Of 8 crystals of three elements, we looked for one with a minimum direct gap of 1.714 eV to within 0.060 eV, calculating the minimum direct gap with MS-PBEl in VASP 6.6.1 for one candidate at a time.

Earlier calculations had given the formation energy for every candidate, as listed below.

| candidate | formation energy (eV/atom) |
|---|---|
| ZrTiO4 (I-4m2) | -3.223 |
| LiYO2 (P6_3/mmc) | -2.860 |
| NaScS2 (R-3m) | -1.824 |
| MgSnSe3 (R-3) | -0.644 |
| YAgO2 (P6_3/mmc) | -2.277 |
| TiGeO4 (I-4m2) | -2.282 |
| ScInS2 (R-3m) | -1.298 |
| CsYO2 (P6_3/mmc) | -2.404 |

The choice was guided by earlier results for crystals of three elements: a higher formation energy mostly went with a smaller minimum direct gap.

First, NaScS2 was calculated and gave 2.952 eV.

Too high: the next choice was MgSnSe3, whose formation energy was higher at -0.644 eV/atom. The result was 0.611 eV.

A straight line through the last two results put the target at a formation energy of about -1.200 eV/atom. Of those left, ScInS2 came nearest, at -1.298 eV/atom, and gave 1.677 eV.

This was the crystal being looked for, and the search ended there.